## Tuning the change in volume per atom of Y2GaInS6 (P-6m2) through the pressure

The aim of this part of the work was to locate the pressure for which the change in volume per atom of Y2GaInS6 (P-6m2) equals −1.8 % within a tolerance of 0.2 %. The calculations were carried out with PET-MAD-S 1.6 in UPET. Since runs are possible only at 1.5, 3, 4.5 and 6 GPa, the answer is restricted to these values.

An initial calculation at 3 GPa yields −3.5 %. Being too low, this result called for a second run to establish the direction of change. At 4.5 GPa, we obtain −5.0 %.

A straight line through the last two results reaches the target at about 1.3 GPa. The nearest available setting is 1.5 GPa, which gives −1.8 %. This is close enough to the target of −1.8 % to fall within the tolerance, which ended the search.